The problem is to find which of 11 films that contain tellurium has an electron affinity of 3.5 eV, within 0.1 eV. The electron affinity is calculated with r2SCAN+rVV10 in VASP, for one candidate at a time. The structures on which these results rest had been relaxed with r2SCAN beforehand.

For each candidate, the band gap has already been calculated. The table gives these values.

```
candidate,crystal structure,film,band gap (eV)
MgHg2Te3(100),I-4m2,9.2 Å,1.3
CdTe(10-10),wurtzite,15.8 Å,1.5
MgTe(11-20),wurtzite,6.8 Å,3.2
InTlTe2(101),I4/mcm,10.9 Å,1.1
Cd5TeSe2S2(100),I-4m2,8.6 Å,1.5
Cd2TeSe(100),Pmn2_1,4.5 Å,2.3
Mg2TeSe(11-20),–,"8 Å, Te at the surface",3.2
PbTe(110),rock salt,13.7 Å,1.1
Cd2HgTe2S(010),Imm2,8.9 Å,1.0
ZnHg2Te3(010),Imm2,6.9 Å,1.3
Ge2Sb2Te5(010),Cm,12.0 Å,0.6
```

Among films that contain tellurium, a larger band gap has mostly gone together with a smaller electron affinity in earlier results. We use this tendency to choose among the candidates.

1. We begin with MgHg2Te3(100), for which the calculation gives 4.2 eV.
2. The result exceeds the target. We therefore turn to Cd2TeSe(100), whose band gap is larger at 2.3 eV, and obtain 3.5 eV.

The value is within the tolerance of the target, and this crystal is the one sought.